A target electron affinity among single layers

Which crystal, of 11 single layers, reaches an electron affinity of 2.041 eV, within 0.090 eV? Candidates are calculated singly with PBEsol in Quantum ESPRESSO 7.5. Atomic positions and cells were first relaxed with PBE. Below is the band gap for each candidate, as found in earlier calculations.

| candidate | band gap (eV) |
|---|---|
| InCuSe2 | 0.94 |
| MgO | 3.03 |
| Hf3TeSe5 | 0.21 |
| MoS2 | 1.67 |
| TiSeS | 0.25 |
| SnPbBr4 | 2.15 |
| WS2 | 1.81 |
| ZnO | 0.73 |
| CuInS2 | 1.07 |
| GeSiC2 | 2.26 |
| GeTe | 0.82 |

Earlier results for single layers show that those with a larger band gap mostly have a smaller electron affinity. This guides the choice of candidate.

Starting with InCuSe2 gives 4.325 eV. Since the value is too high, MgO is tried next for its larger band gap of 3.03 eV. It gives 1.989 eV. The result lies within the tolerance, so this is the crystal being sought.